Search among 11 crystals of space group P-6m2 for a net spin moment per atom of 0.242 μB, tolerance 0.040 μB. Method: r2SCAN+rVV10 in VASP 6.6.1, one candidate per run. The crystal structures were relaxed beforehand with PBEsol. From earlier calculations, the density of states near the Fermi level of every candidate is known. It is listed below.

| candidate | DOS within 0.2 eV of the Fermi level (states/eV per atom) |
|---|---|
| GaIn2FeTe6 | 0.44 |
| CrWN2 | 0.63 |
| Fe2AsCl | 1.19 |
| Co3Ge2 | 0.72 |
| Fe2AsBr | 1.15 |
| Fe7Co | 1.03 |
| HfCrN2 | 0.31 |
| CoCu6Pt | 0.48 |
| Fe2AsI | 1.02 |
| Co4NiGe | 0.93 |
| Co4GeSn | 1.01 |

In earlier results for crystals of space group P-6m2, density of states near the Fermi level and net spin moment per atom mostly rise together. A higher density of states near the Fermi level points to a larger net spin moment per atom. The next candidate is picked on that basis. First candidate: CrWN2. Its net spin moment per atom is 0.432 μB. Too high, so we look for a lower density of states near the Fermi level. CoCu6Pt has 0.48 states/eV per atom. It gives 0.218 μB. The target was 0.242 μB. This crystal meets it, so the search stops.